**The effective electron mass of sheets that contain oxygen and the selection of a candidate**

This section seeks, among 13 sheets that contain oxygen, one whose effective electron mass is 0.21 mₑ within 0.05 mₑ. Each candidate is calculated in turn with rev-vdW-DF2 in Quantum ESPRESSO 7.5.

For each candidate, the minimum direct gap is already known from earlier calculations and is given in the following table.

```
candidate          form  minimum direct gap (eV)
V2Sn3O8    single layer                    2.227
Tl4O3      single layer                    1.271
CdH2O2         4 layers                    1.797
As3H5O10   single layer                    3.325
WMo3O12    single layer                    2.070
BiIO           2 layers                    1.778
PbC2O4         2 layers                    2.896
GeSiO3         2 layers                    3.794
Hg2MoO4        2 layers                    2.119
LiSbO2         2 layers                    2.172
ZnPtO2     single layer                    1.257
MgSnO2         3 layers                    1.921
WMoO6      single layer                    2.140
```

Within sheets that contain oxygen, earlier results show that the effective electron mass is mostly larger where the minimum direct gap is larger. This tendency guides the selection.

A first calculation for Hg2MoO4 yields 0.47 mₑ. Next comes WMo3O12, chosen for its smaller minimum direct gap of 2.070 eV because the last result was too high, and it yields 0.30 mₑ. To bring the value down, the next candidate is MgSnO2, whose minimum direct gap is smaller at 1.921 eV. The result is 0.53 mₑ. Against the rule of thumb, MgSnO2 lands further from the target, which shows that minimum direct gap alone does not decide the outcome. The search goes on. With the value too high, BiIO follows, having a smaller minimum direct gap of 1.778 eV. It gives 0.18 mₑ. After four runs, BiIO is found to meet the target of 0.21 mₑ with 0.18 mₑ.